# Finding a crystal with a chosen elastic constant C33 among crystals of space group P4/nmm

Our question: which of 17 crystals of space group P4/nmm has an elastic constant C33 of 362.53 GPa, within 10.00 GPa? We calculate the elastic constant C33 for one candidate at a time, with SevenNet-0 in SevenNet.

Earlier calculations give the mean nearest-neighbour distance of each candidate. They are listed below.

```
candidate   mean nearest-neighbour distance (Å)
Hf2Cu3                                   2.6956
LaMnAs                                   2.7340
ZrCoBC                                   1.8520
BaSrHfTiO6                               2.1766
Mn2Al2SiGe                               2.4718
PdRuGe                                   2.4740
TaNbN                                    2.2640
YMnAs2                                   2.6554
LaSnO                                    2.6145
InNiPd                                   2.6251
ZrNiP2                                   2.4621
TaPd                                     2.7208
MnAlSi                                   2.4301
ZrMoN2                                   2.1425
CaTiBePb2                                2.7608
ZrNbN2                                   2.2032
ScInN2                                   2.2645
```

Among crystals of space group P4/nmm, a larger mean nearest-neighbour distance mostly goes with a lower elastic constant C33. This guides our choice. The first candidate is TaNbN. Its elastic constant C33 comes out at 136.47 GPa. To bring the value up, the next candidate has a smaller mean nearest-neighbour distance: ZrCoBC (1.8520 Å). The result is 360.52 GPa. This crystal is the one we were looking for.